### Strain along [010] under uniaxial stress as a control on the minimum direct gap of ZrS3 (P2_1/m)

We sought the strain along [010] under uniaxial stress at which the minimum direct gap of ZrS3 (P2_1/m) reached 1.26 eV to within 0.02 eV, using r2SCAN+D3(BJ) calculations in the unnamed code. The available runs covered -3, -1.5, 0, +1.5 and +3 % and no other settings.

The first run, at +1.5 %, gave 1.63 eV. As the value was too high and the direction unclear, we made a second run at 0 %. The result was 1.55 eV. The last step went the right way but not far enough, so the next run was at -1.5 %. It gave 1.44 eV. From a straight line through the last two points, the target lay at about -4.0 %. The run at -3 %, the nearest setting, gave 1.27 eV. The value was within the tolerance, which ended the search.